On the biaxial strain in the (111) plane needed for a given mean nearest-neighbour distance in BaSrTi2O6 (Fm-3m)

To find the biaxial strain in the (111) plane that brings the mean nearest-neighbour distance of BaSrTi2O6 (Fm-3m) to 2.1465 Å within 0.0010 Å, runs with rigid-ion Morse in LAMMPS are made at several settings. Runs could be performed at 0, +1, +2 and +3 % and at no other settings.

At +3 %, the first run yields 2.1721 Å.

Here the value was too high, and stretching a crystal usually moves its atoms apart. The next setting chosen on that basis was +1 %, giving 2.1548 Å.

By a linear estimate from the last two runs, the target lies at about 0.0 %. At 0 %, the nearest setting available, the value is 2.1465 Å.

That result is within the tolerance, and no further runs were needed.